## A target minimum direct gap among crystals that contain sulfur

Which of 14 crystals that contain sulfur has a minimum direct gap of 2.752 eV, within 0.100 eV? The minimum direct gap is calculated with DD-r2SCANH in VASP 6.6.1 for one candidate at a time. The structures were taken from an earlier relaxation with r2SCAN. The following table gives the known mean atomic mass of every candidate.

```
candidate,structure,mean atomic mass (u)
CuSbS2,Pnma,62.4
BeS,zinc blende,20.5
SnS2,I-42d,60.9
Zn2BeSeS2,I-4m2,47.1
HfS2,Fd-3m,80.9
ScAuS2,R-3m,76.5
SiS2,I-42d,30.7
AlAgSeS,I2_12_12_1,61.5
IrSbS,P2_13,115.3
CdS,wurtzite,72.2
In2S3,I4_1md,65.2
GeS2,I-42d,45.6
BaSrCu2S2F2,P4mm,56.8
Bi4TeSO4,Cmmm,106.0
```

For crystals that contain sulfur, earlier results indicate that the mean atomic mass and the minimum direct gap mostly move in opposite directions: a higher mean atomic mass tends to accompany a smaller value of minimum direct gap. The choice of candidates follows this.

First, SnS2 is calculated, giving a minimum direct gap of 3.478 eV.

The result lies above the target. The search therefore moves to ScAuS2, whose mean atomic mass is higher at 76.5 u, and obtains 3.116 eV.

From a linear estimate, the target corresponds to a mean atomic mass of about 92.2 u. The search continues with HfS2, whose mean atomic mass of 80.9 u is nearest, and obtains 1.677 eV.

No untried candidate has a mean atomic mass between 76.5 u and 80.9 u, which is the range that the guiding rule and the results so far indicate for the wanted crystal. The search therefore stops at this point. Its closest result was the value of 3.116 eV for ScAuS2.